The question addressed was which of 14 crystals that contain bromine attains a volume per atom of 22.9 Å³, within 1.0 Å³. The volume per atom was calculated successively for single candidates, using SevenNet-l3i5+D3(BJ) with SevenNet. Known values of the mean atomic mass for the candidates are listed as follows.

```
candidate               mean atomic mass (u)
RbLiBrF (R3m)                          47.83
YTaBr8 (P2)                            90.91
YTaBr7F (P1)                           84.82
Cs2NaLaBr4Cl2 (I4/mmm)                 81.82
Cs2TlBiBr6 (Fm-3m)                    115.86
Rb2PdBr6 (Fm-3m)                       84.09
CaHBr (P4/nmm)                         40.33
CsRbBr2 (P4/mmm)                       94.55
Sr2I3Br (P3m1)                        105.97
Zn2PBr (P3m1)                          60.41
Na2InH4BrO4 (P4/nmm)                   25.73
BrF3 (Cmc2_1)                          34.22
Pb2I3Br (P3m1)                        145.83
CsCdBr3 (P6_3/mmc)                     97.01
```

The selection is guided by earlier results for crystals that contain bromine, in which a higher mean atomic mass mostly went with a larger volume per atom. BrF3 was calculated first, yielding a volume per atom of 15.6 Å³. A result below the target was obtained, so Zn2PBr was selected, having a higher mean atomic mass of 60.41 u. The calculation gave 23.4 Å³. This crystal meets the tolerance and is recorded as the result of the search, which required two runs.